The aim is to find the share of Ga replaced by In at which Ga3AsP2 (Cmc2_1) has a density of 4.96 g/cm³, within 0.02 g/cm³. The density is calculated with PET-OMAD-S in UPET 0.3.1. Runs are possible only at the following settings: 0, 16.7, 66.7, 83.3 and 100 %.

The search starts at 83.3 %, which gives 5.01 g/cm³. The value is too high. With a single run the direction is unknown, so a second run follows at 100 %, giving 5.06 g/cm³. A straight line through the last two runs reaches the target at about 67 %. The nearest available setting is 66.7 %, which gives 4.96 g/cm³. With this result inside the tolerance of the target, the search is complete.